This section searches 12 crystals of space group R-3m for one with a longitudinal speed of sound of 3.492 km/s to within 0.100 km/s, calculating the longitudinal speed of sound of each candidate in turn with PET-OMAD-S in UPET. Candidates and their known mean atomic mass:

| candidate | mean atomic mass (u) |
|---|---|
| Sr2InTlCd4 | 118.01 |
| Si3Ge3N8 | 29.59 |
| V2AlC | 35.22 |
| TiW4 | 156.65 |
| NaYSe2 | 67.46 |
| KYSe2 | 71.49 |
| GaInSe2 | 85.62 |
| Ge2SeS | 64.07 |
| K4BeP2 | 32.48 |
| Ge3SnSe2S6 | 57.24 |
| Li3Al2 | 14.96 |
| LiYSe2 | 63.45 |

Earlier results for crystals of space group R-3m show that those with a higher mean atomic mass mostly have a lower longitudinal speed of sound. This guides the choice of candidates.

1. First, V2AlC is calculated, giving 7.249 km/s.
2. Above target, so the next choice is Sr2InTlCd4, with a higher mean atomic mass of 118.01 u. It yields 2.519 km/s.
3. Linear estimate from the last two points: target at a mean atomic mass of about 100.98 u. Closest remaining candidate: GaInSe2, at 85.62 u. Result: 3.532 km/s.

This is within the tolerance of the target, so this crystal is the one sought.